Search over biaxial strain in the (001) plane for the minimum direct gap of K2TaNbO6 (P4mm)

K2TaNbO6 (P4mm), minimum direct gap. Want 3.1 eV, within 0.1 eV. Will scan biaxial strain in the (001) plane. G0W0@PBE calculations in VASP. Note on geometry. Relaxed earlier with PBE, a different method. The available settings are -2, -1, 0, +1 and +2 %. Nothing in between can be run.

Initial setting 0 %. Got 3.6 eV. Over the target. A second setting is needed, +2 %. Result is 3.1 eV. This meets the target of 3.1 eV. Done after two runs.